Screening crystals of space group Cc by formation energy

We search 13 crystals of space group Cc for a formation energy of −2.2209 eV/atom, within 0.1000 eV/atom, calculating one candidate at a time with r2SCAN in VASP 6.6.1.

The next table collects the mean nearest-neighbour distance for each candidate, as found in earlier calculations.

| candidate | mean nearest-neighbour distance (Å) |
|---|---|
| YNbMn2O6 | 1.9897 |
| TiSiO4 | 1.6492 |
| ZrHfSi3 | 2.5739 |
| AlIn3As4 | 2.5459 |
| InCuTeS | 2.4295 |
| TiSiN2O | 1.7065 |
| MgCd2TeS2 | 2.5490 |
| Ga3As2P | 2.3930 |
| Si3Ge4Sn | 2.4200 |
| In2S3 | 2.4610 |
| SiO2 | 1.6077 |
| SnO2 | 1.9395 |
| InCuSeS | 2.3805 |

Among crystals of space group Cc, a larger mean nearest-neighbour distance mostly goes with a higher formation energy, according to earlier results. This guides our next pick.

For Si3Ge4Sn, our first candidate, the formation energy is 0.0746 eV/atom. That is too high, so we turn to a crystal with a smaller mean nearest-neighbour distance: TiSiO4, with 1.6492 Å. It gives −3.1250 eV/atom. Joining the last two results with a straight line, we expect the target near a mean nearest-neighbour distance of 1.8670 Å. The nearest candidate left is SnO2, with 1.9395 Å. It yields −1.4194 eV/atom. The last two results, on a straight line, place the target at a mean nearest-neighbour distance near 1.8031 Å. TiSiN2O lies closest with 1.7065 Å and gives −1.9310 eV/atom. The four runs do not produce a match. We expect the wanted crystal to have a mean nearest-neighbour distance between 1.6492 Å and 1.7065 Å, based on the results so far and the guiding rule, yet no untried candidate falls between these values. The closest result remains −1.9310 eV/atom, for TiSiN2O.